## Finding a crystal with a chosen elastic constant C44 among crystals that contain arsenic

Among 8 crystals that contain arsenic, we are looking for one whose elastic constant C44 is 26 GPa, to within 1 GPa. Each candidate is calculated in turn with CHGNet 0.3.0 in the chgnet package. From earlier calculations, we already know the mean nearest-neighbour distance of each candidate. The table below lists these values.

```
candidate,structure,mean nearest-neighbour distance (Å)
MgBe2As2,P-3m1,2.3635
BAs,zinc blende,2.0986
Ga4As3N,P-43m,2.2112
Ga3As2N,P3m1,2.2381
Ga3SbAs2,P3m1,2.5275
TlAs,zinc blende,2.7374
LaAs,rock salt,3.0707
InNi2AsO6,R3,1.9379
```

Earlier results for crystals that contain arsenic show that those with a larger mean nearest-neighbour distance mostly have a lower elastic constant C44. We use this to guide the choice among the candidates.

The search opens with TlAs, whose calculated elastic constant C44 is 5 GPa. We are too low, which points to a crystal with a smaller mean nearest-neighbour distance. With 2.2112 Å, Ga4As3N fits, and it gives 14 GPa. That is too low, so next we take a crystal with a smaller mean nearest-neighbour distance: InNi2AsO6, whose mean nearest-neighbour distance is 1.9379 Å. It gives 48 GPa. Joining the last two results with a straight line points to a mean nearest-neighbour distance of about 2.1147 Å. Among the remaining crystals, BAs is closest with 2.0986 Å. It yields 26 GPa. This is the crystal we were looking for.